The task is to find, among 11 crystals of space group P3m1, one with a Fermi velocity within 0.2 ×10⁵ m/s of 9.2 ×10⁵ m/s. Each candidate requires a separate PBE calculation in FLEUR MaX-R8.1. The atomic positions and cell shapes come from an earlier relaxation with PBEsol. The mean atomic mass of each candidate, known beforehand, is given in the table.

| candidate | mean atomic mass (u) |
|---|---|
| AlAuTe2 | 119.79 |
| CoNiCu | 60.39 |
| GaAgTeSe | 96.04 |
| SrSiSb2 | 89.81 |
| FeNiSbBr | 79.05 |
| WMoSiGe | 95.13 |
| InAuSe2 | 117.43 |
| TaWC | 125.60 |
| TaVCN | 64.48 |
| AuPdSnBi | 157.77 |
| CrFeTeSe | 78.60 |

The choice is guided by earlier results for crystals of space group P3m1, in which a higher mean atomic mass was mostly accompanied by a higher Fermi velocity. SrSiSb2 is calculated first. Its Fermi velocity is 2.6 ×10⁵ m/s. Since the value lies below the target, AuPdSnBi is chosen for its higher mean atomic mass of 157.77 u. It yields 9.2 ×10⁵ m/s. With this result the crystal matches the target of 9.2 ×10⁵ m/s within the tolerance, and the search stops.